LaTe (rock salt): setting the lattice parameter a with the share of Te replaced by S

At what share of Te replaced by S does the lattice parameter a of LaTe (rock salt) come to 4.215 Å, within 0.030 Å? Calculations with WC in Quantum ESPRESSO answer this. The available settings are limited to 0, 33.3, 66.7 and 100 %.

At 100 %, the first calculation yields 4.110 Å.

The value from the first run, made at one end of the range of settings, is too low. The remaining candidates all lie on one side of it. Taking 33.3 % next, we get 4.394 Å.

From a straight line through the previous two runs, the estimate is about 75 %. The next run is at 66.7 %, as near to it as we can get, giving 4.281 Å.

Here the search finds no suitable setting. Neighbours 66.7 % and 100 % give results on either side of 4.215 Å, and both are outside the tolerance. The best we can do is 66.7 %, at 4.281 Å. Interpolating in a straight line between the two results, the target would be reached at about 80 %.